The exercise asked at which pressure the density of TiRu (CsCl type) reached 8.68 g/cm³, within 0.01 g/cm³. Calculations with r2SCAN in the unnamed code were used to answer it. Runs could be carried out only at 0, 1.5, 3 and 4.5 GPa, so the search was restricted to these settings.

We began at 0 GPa and obtained 8.58 g/cm³. Given a value that was too low, and given that pressure raises the density, the search moved to 1.5 GPa. The calculation returned 8.63 g/cm³.

Treating the last two results as lying on a straight line gave an estimate of about 3.0 GPa, so the next run was made at 3 GPa, yielding 8.69 g/cm³. The value was within the tolerance of the target, which ended the search.